Out of 11 crystals of space group R-3m, the goal is one with an effective electron mass of 0.38 mₑ, within 0.01 mₑ. Candidates are calculated one after another with r2SCAN in the unnamed plane-wave code. Previous calculations have already provided the band gap of all candidates, as shown here:

| candidate | band gap (eV) |
|---|---|
| LiCuCl2 | 2.463 |
| LiAgCl2 | 3.134 |
| Ca3MgC4N8 | 4.003 |
| Y2ScInN4 | 1.213 |
| HgCN2 | 1.011 |
| BaHgSe2 | 2.191 |
| CuScO2 | 2.465 |
| RbKSn2O3 | 1.411 |
| MgCN2 | 4.292 |
| Sc3GaN4 | 0.897 |
| ScAuO2 | 2.217 |

What helps in picking candidates is that, for crystals of space group R-3m, earlier results mostly pair a larger band gap with a larger effective electron mass. First up is CuScO2, with an effective electron mass of 0.69 mₑ. The result is above the target, so I moved to a crystal with a smaller band gap, namely Sc3GaN4 (0.897 eV). That gives 0.37 mₑ. So this crystal is the one, found after two runs.